To find the strain along [0001] under uniaxial stress at which HfRhGe (P-62m) has a density of 11.721 g/cm³ (within 0.005 g/cm³), I ran PBE calculations in GPAW 26.7.0. Only -2, -1, 0, +1 and +2 % are available as settings for the runs.

The first run, at +2 %, gives 11.693 g/cm³. So far the value is too low. The next setting follows from the fact that stretching a crystal usually lowers its density, which points to 0 %. Its result is 11.746 g/cm³. Linearly, the last two runs point to about +0.9 %. The nearest setting is +1 %, and the calculation there gives 11.721 g/cm³. That result is within the tolerance of the target, which ends the search.

Below is each run in turn, in the same order as in the text above.

| strain (%) | density (g/cm³) |
|---|---|
| 2 | 11.693 |
| 0 | 11.746 |
| 1 | 11.721 |